Progress report: biaxial strain in the (111) plane and the density of SrO (rock salt)

This part concerns SrO (rock salt). Using PET-MAD-S 1.6+D3(BJ) calculations in UPET 0.3.1, I search for the biaxial strain in the (111) plane at which its density is 5.02 g/cm³, give or take 0.01 g/cm³. I have set up calculations at -1, -0.5, 0, +0.5 and +1 % only. Settings between these values are not possible.

I started at 0 %, which gives 5.06 g/cm³.

The value so far was too high. Since stretching a crystal usually lowers its density, I moved to +0.5 %, on the side this points to, and obtained 5.02 g/cm³. Since this is within the tolerance, no further runs were needed.